PH20C20S12O4F6 (P-1): setting the volume per atom by means of the strain along [010] under uniaxial stress

To determine the strain along [010] under uniaxial stress at which PH20C20S12O4F6 (P-1) attains a volume per atom of 11.780 Å³, within 0.006 Å³, a series of rVV10 calculations was carried out in the unnamed plane-wave code. Only the settings -1.5, -0.75, 0, +0.75 and +1.5 % can be examined, as the runs are restricted to these values.

A first run at 0 % produces 11.741 Å³. It is known that stretching a crystal usually gives it more volume. As the result so far was too low, the search continued with +0.75 %, yielding 11.780 Å³. This is close enough to the target of 11.780 Å³, and the search ended after two runs.